The question: which of 10 crystals of two elements has a band gap of 3.76 eV, within 0.30 eV? We calculate the band gap with MS2 in VASP 6.6.1, one candidate at a time. For the structures, we relied on a prior relaxation with PBE. For each candidate we already know the mean atomic mass, shown in the table below.

```
candidate  structure  mean atomic mass (u)
Si3Sn2           R3m                    64
NiSi            Pnma                    43
BaF2            Pnma                    58
GeO2        P4_32_12                    35
Al2O3           C2/m                    20
InP         wurtzite                    73
CO2           P6_222                    15
FeCo       CsCl type                    57
NaIn           Fd-3m                    69
SiSn3          P-4m2                    96
```

For crystals of two elements, earlier results suggest a simple rule: a higher mean atomic mass mostly means a smaller band gap. We follow it here. We begin with NiSi, which gives 0.00 eV. Below the target, so we choose CO2, whose mean atomic mass of 15 u is lower, and obtain 6.86 eV. The last two results, joined by a straight line, suggest a mean atomic mass of about 28 u. Nearest among the rest is GeO2 with 35 u, and it comes out at 3.60 eV. Close enough to 3.76 eV. This crystal is the one we were after.